**Crystals of space group P4/mmm with a desired maximum zone-centre phonon frequency without LO shift**

Which of 14 crystals of space group P4/mmm has a maximum zone-centre phonon frequency without LO shift of 128 cm⁻¹, within 20 cm⁻¹? We calculate the maximum zone-centre phonon frequency without LO shift one candidate at a time with PBEsol in VASP 6.6.1.

The volume per atom of each candidate is known from earlier calculations, as listed below.

| candidate | volume per atom (Å³) |
|---|---|
| Cs3I2Br | 43.4 |
| CuPt2W | 14.2 |
| Co2PtSi3 | 11.6 |
| Mg5ZnSe6 | 19.9 |
| Al2RhMo | 14.0 |
| NaTlCl2 | 23.7 |
| Cu2AgRu | 13.3 |
| Ti2CuRu | 14.0 |
| Al2CoCu | 12.1 |
| TaRuPb2O6 | 12.7 |
| HfTaCN | 11.2 |
| CsZn4P3 | 20.7 |
| GaInTe2 | 27.0 |
| ZrTaB2 | 12.9 |

Guided by earlier results, in which crystals of space group P4/mmm with a larger volume per atom mostly show a lower maximum zone-centre phonon frequency without LO shift, the search proceeds accordingly.

1. We start with NaTlCl2, whose maximum zone-centre phonon frequency without LO shift comes out as 186 cm⁻¹.
2. The value is too high. GaInTe2, with a larger volume per atom (27.0 Å³), gives 137 cm⁻¹.

This crystal meets the target of 128 cm⁻¹, ending the search after two runs.